**Setting the density of TiTe2 (CdI2 type) by adjustment of the biaxial strain in the (0001) plane**

To find the biaxial strain in the (0001) plane that brings the density of TiTe2 (CdI2 type) to 6.421 g/cm³ within 0.010 g/cm³, a series of PBE+D3(BJ) calculations was run in VASP. Calculations are, however, available only at 0, +1, +2 and +3 %, so the answer must be drawn from these settings alone.

A first calculation at 0 % produces 6.676 g/cm³. Because stretching a crystal usually lowers its density, a value that is too high indicates which side of the range to explore. The next run, at +2 %, yields 6.501 g/cm³. On a linear estimate, the target should be met at approximately +2.9 %. The closest setting on offer is +3 %, and there the result is 6.415 g/cm³. With the target met to within the tolerance, nothing further is required.